For Zr3HfO8 (I-42m), we search for the biaxial strain in the (001) plane that gives a minimum direct gap of 4.39 eV, within 0.01 eV. Each run uses PW91 in GPAW. The crystal structures used here are relaxed beforehand with PBE. We pick the answer from -3.6, -2.4, -1.2 and 0 %, because those are the only settings we can run.

Our first run uses -1.2 % and returns 4.31 eV.

This is too low, and one run does not show which way to go, so we try -2.4 % next. It gives 4.37 eV.

We keep going the same way and try -3.6 %, which gives 4.43 eV.

The search ends without a match. The neighbouring settings -3.6 % and -2.4 % bracket 4.39 eV, yet both results miss the tolerance. -2.4 % comes closest at 4.37 eV, and linear interpolation between the two puts the target at about -2.8 %.

Here are all of these runs in one table, in the order we ran them.

```
strain (%)  minimum direct gap (eV)
-1.2                           4.31
-2.4                           4.37
-3.6                           4.43
```